Calculations with PBEsol in Quantum ESPRESSO are used to search 11 crystals with the Heusler structure for a lattice parameter a of 5.87 Å, within 0.06 Å. One candidate is calculated at a time. The mean atomic mass of each candidate is already known and is listed below.

```
candidate	mean atomic mass (u)
Cs2BrF	91.2
LiRh2As	71.9
Al2CuRh	55.1
CoNi2Si	51.1
Ti2RuOs	96.8
NbAlFe2	57.9
LiAl2Ir	63.3
MgAlIr2	108.9
MnInNi2	71.8
Mg2AgSb	69.6
BeAlNi2	38.3
```

For crystals with the Heusler structure, earlier results indicate that the lattice parameter a is mostly larger where the mean atomic mass is higher. This trend is used to select the next candidate.

Starting with Cs2BrF, the calculation yields a lattice parameter a of 8.00 Å.

To lower the result, the next crystal has a lower mean atomic mass: CoNi2Si, at 51.1 u. Its calculation gives 5.52 Å.

From a straight line through the previous two results, the target should lie at a mean atomic mass of about 56.8 u. The nearest remaining crystal, NbAlFe2 at 57.9 u, gives 5.85 Å.

This satisfies the target: NbAlFe2 gives 5.85 Å. The search ends here.